## Determination of the biaxial strain in the (001) plane at which KTaO3 (cubic perovskite) attains a prescribed volume per atom

For KTaO3 (cubic perovskite), the biaxial strain in the (001) plane is sought at which the volume per atom amounts to 13.338 Å³, with a tolerance of 0.040 Å³. Calculations with SevenNet-l3i5 in SevenNet 0.13.0 serve to find it. The settings open to calculation are restricted to -2, -1, 0, +1 and +2 %.

A first calculation is made at -2 %, giving 12.670 Å³. Because the current result is too low and stretching a crystal usually gives it more volume, the search proceeds to 0 %. The value found there is 13.096 Å³. If the last two runs are joined by a straight line, the target is reached at about +1.1 %. The nearest setting that can be used is +1 %, where the value is 13.312 Å³. With this result the target of 13.338 Å³ is reached within the tolerance, and the search is ended.

The runs described above are listed in the table below in the order in which they were carried out.

\begin{tabular}{lr}
\hline
strain (\%) & volume per atom (Å³) \\
\hline
-2 & 12.670 \\
0 & 13.096 \\
1 & 13.312 \\
\hline
\end{tabular}